The task is to find the biaxial strain in the (001) plane that brings the density of WMoSi4 (C2/m) to 7.915 g/cm³, within 0.020 g/cm³. Each run uses PBEsol in Quantum ESPRESSO. Only the settings -2, -1, 0, +1 and +2 % are available for this search.

The first run, at 0 %, gives 8.160 g/cm³.
The current value is too high. It is known that stretching a crystal usually lowers its density. This points the search to +2 %, and the run there gives 7.914 g/cm³.
The value falls within the tolerance of the target, which ends the search.
An interpolation between the runs puts the exact value of 7.915 g/cm³ near +1.99 %.